Calculations with optPBE-vdW in VASP were run on one candidate at a time to find which of 13 crystals of space group P4/mmm had a mean nearest-neighbour distance of 2.947 Å, within 0.030 Å.

Each candidate is listed below with its mean atomic mass, which was known before the search.

```
candidate  mean atomic mass (u)
CsCd4AsN2                  85.7
SrAuO2                     79.1
SrCrO2                     42.9
FeNi                       57.3
MnAl2                      36.3
InNi2Au                   107.3
InAg2Au                   131.9
MnGa2                      64.8
CaPbF4                     53.9
MnIn2                      94.9
TiVN2                      31.7
SrCuO2                     45.8
CsZn4AsN2                  62.2
```

Candidates were picked using a trend seen in earlier results for crystals of space group P4/mmm, where those with a higher mean atomic mass mostly showed a larger mean nearest-neighbour distance.

Starting with MnAl2, the result was 2.512 Å. To bring the value up toward the target, CsCd4AsN2 was taken next for its higher mean atomic mass of 85.7 u. The result was 2.606 Å. Being too low, the value called for a crystal with a higher mean atomic mass. InAg2Au, at 131.9 u, was chosen and gave 2.960 Å. InAg2Au met the target with 2.960 Å, after three runs.